For Ca2OsH6 (Fm-3m), the biaxial strain in the (110) plane is varied until the density comes to 4.81 g/cm³, within 0.01 g/cm³. The calculations use r2SCAN in VASP 6.6.1. The choice of setting is restricted to -1, 0, +1 and +2 %.

Starting at 0 % gives 4.88 g/cm³. Stretching a crystal usually lowers its density. With the value too high, +2 % is the next setting, and it yields 4.74 g/cm³. The last two results, joined by a straight line, reach the target at about +1.0 %. At +1 %, the nearest available setting, the result is 4.81 g/cm³. This is within the tolerance, and the search ends after three runs.